To find which of 10 crystals that contain nitrogen has a band gap within 0.20 eV of 5.36 eV, I calculated the candidates in turn with HSE06, using the unnamed code. These are the candidates, each with its known mean atomic mass:

| candidate | structure | mean atomic mass (u) |
|---|---|---|
| LaN | CsCl type | 76 |
| NH4Br | P-43m | 16 |
| InN | zinc blende | 64 |
| NH4I | P4/nmm | 24 |
| BN | zinc blende | 12 |
| Mg2NCl | R-3m | 25 |
| InN | wurtzite | 64 |
| KCSN | Pbcm | 24 |
| LaN | rock salt | 76 |
| AlN | rock salt | 20 |

I chose with one rule in mind: for crystals that contain nitrogen, earlier results show the mean atomic mass and the band gap mostly move in opposite directions, so a higher mean atomic mass points to a smaller band gap. The first crystal I calculated was LaN (CsCl type), which gave 0.00 eV. Too low. Next I took NH4I, whose mean atomic mass is lower (24 u), and got 4.68 eV. A straight line through the last two results puts the target at a mean atomic mass of about 16 u. Of the crystals left, NH4Br comes nearest (16 u), and it gave 5.45 eV. So this is the crystal I was looking for, and I stopped after three runs.